The question here is the shear strain between [1-100] and [11-20] at which the band gap of GeTe (R3m) comes to 0.55 eV, within 0.02 eV. It is answered by calculations with HSE12 in VASP. All structures used here had first been relaxed with HSE06. Calculations can be done at 0, +1.5, +3 and +4.5 % and at no other setting.

The first value, obtained at 0 %, is 0.85 eV.

A value that is too high at the outermost setting leaves a single direction open. The search therefore continues with +1.5 % and obtains 0.71 eV.

By a linear estimate from the last two runs, the target lies at about +3.2 %. The next run is at +3 %, the nearest available setting, and gives 0.55 eV.

This is within the tolerance, and the search ends.

The following table gives each of these runs in order of execution.

| strain (%) | band gap (eV) |
|---|---|
| 0 | 0.85 |
| 1.5 | 0.71 |
| 3 | 0.55 |